Here the strain along [0001] under uniaxial stress is varied until the density of AlGaBi2 (P3m1) comes to 6.707 g/cm³, allowing 0.009 g/cm³ either way. Each run is a PBEsol calculation in ABINIT. Runs can be set up at -4.5, -3, -1.5 and 0 %, but not at any setting other than these.

I started at −3 %, which gives 6.817 g/cm³. The value so far is too high. Since stretching a crystal usually lowers its density, the next setting to try is −1.5 %, which gives 6.760 g/cm³. A linear estimate based on the last two runs suggests −0.1 %. The closest setting is 0 %, and the calculation there gives 6.702 g/cm³. That is within tolerance of the target, so the search stops here.